Candidates: 13 crystals that contain titanium. Wanted: a bulk modulus of 177.9 GPa, tolerance 5.0 GPa. The bulk modulus is computed candidate by candidate with PET-OMat-S in UPET. Earlier calculations give the mean nearest-neighbour distance for every candidate. These values are listed here.

| candidate | mean nearest-neighbour distance (Å) |
|---|---|
| TiAl4Ag2Mo (P4/mmm) | 2.727 |
| TiNiRuSi2 (I-4m2) | 2.417 |
| TiMoSi (P3m1) | 2.525 |
| TiNi2Cu (R3m) | 2.533 |
| TiMoC (I-4m2) | 2.050 |
| TiFe2RuO6 (R3) | 1.974 |
| NaTiIN (R3m) | 2.466 |
| TiSnO4 (P-42_1m) | 1.985 |
| HfTiB2 (Pmn2_1) | 2.127 |
| TiNbAlMo (F-43m) | 2.780 |
| Ti2PtWSi4 (Pm) | 2.488 |
| HfTiCrN3 (I4mm) | 2.060 |
| TiCrN2 (P-3m1) | 2.081 |

For crystals that contain titanium, earlier results link mean nearest-neighbour distance and bulk modulus. A larger mean nearest-neighbour distance mostly means a lower bulk modulus. The next candidate is chosen on that basis. Starting candidate: TiMoSi, with 137.7 GPa. The value is too low, so the search moves to a smaller mean nearest-neighbour distance. TiNiRuSi2 has 2.417 Å, and its result is 175.0 GPa. This is the crystal the search was for. The search ends.